Sheets that contain molybdenum with a prescribed minimum direct gap

Which of 15 sheets that contain molybdenum has a minimum direct gap of 1.860 eV, within 0.060 eV? Candidates are calculated one after another with r2SCAN+rVV10 in VASP.

Each candidate's mean nearest-neighbour distance, taken from earlier calculations, is shown in the following table.

| candidate | form | mean nearest-neighbour distance (Å) |
|---|---|---|
| WMoSe4 | 2 layers | 2.53 |
| Hg2MoO4 | 2 layers | 1.91 |
| MoSeS | single layer | 2.45 |
| MoTe2 | 2 layers | 2.72 |
| CdMoTeO6 | 2 layers | 1.86 |
| WMoSe2S2 | 2 layers | 2.45 |
| Mo2Se3S | single layer | 2.47 |
| WMoO6 | single layer | 1.78 |
| WMoTe3Se | 2 layers | 2.63 |
| MoSe2 | single layer | 2.53 |
| MoTeSe | 2 layers | 2.60 |
| WMoSeS3 | single layer | 2.42 |
| WMo3O12 | single layer | 1.79 |
| Mo2SeS3 | single layer | 2.42 |
| MoTeS | single layer | 2.52 |

Earlier results for sheets that contain molybdenum show that those with a larger mean nearest-neighbour distance mostly have a smaller minimum direct gap. This guides the choice among the candidates.

1. For MoTe2, the first candidate, the calculation gives 1.111 eV.
2. With the result too low, WMoSeS3 is chosen for its smaller mean nearest-neighbour distance of 2.42 Å. It returns 1.819 eV.

Here the crystal that was looked for is found, and no further candidates are needed.